### Tuning the band gap of SiO2 (P4_32_12) by pressure

The question was at which pressure the band gap of SiO2 (P4_32_12) reaches 5.796 eV, within 0.003 eV. We answered it with PBEsol calculations in VASP. Runs were only possible at 0, 2.5, 5, 7.5 and 10 GPa.

The search began at 0 GPa. The result was 5.552 eV. After the first run at the end of the range gave too low a value, the only settings left were on one side of it. We ran 5 GPa next. The result was 5.756 eV. This moved toward the target without reaching it, so we continued to 10 GPa. The result was 5.802 eV. The target lay between the results at 5 GPa and 10 GPa, so the next run was at 7.5 GPa, between the two. It gave 5.787 eV. Results for 7.5 GPa and 10 GPa, two neighbouring settings, enclosed the target of 5.796 eV. Both lay outside the tolerance, so the search stopped without a match. Of the two, 10 GPa was closer with 5.802 eV, and a linear estimate put the target at about 9.0 GPa.